Target: an electron affinity of 4.117 eV for ZnCdHgSe3 (P3m1), within 0.030 eV. Setting: thickness of a film with (11-20) faces. Method: HSE06 in VASP 6.6.1. For the record, PBEsol was used to relax the crystal structures before these values were calculated. Runs can be done only at 4.2, 6.3, 8.4 and 10.5 Å, and at no other settings.

The first run, at 6.3 Å, gives 3.925 eV. Since the result is below the target and one run cannot show the way, the next run is at 8.4 Å. It comes out at 4.096 eV. This is close enough to 4.117 eV, and the search ends.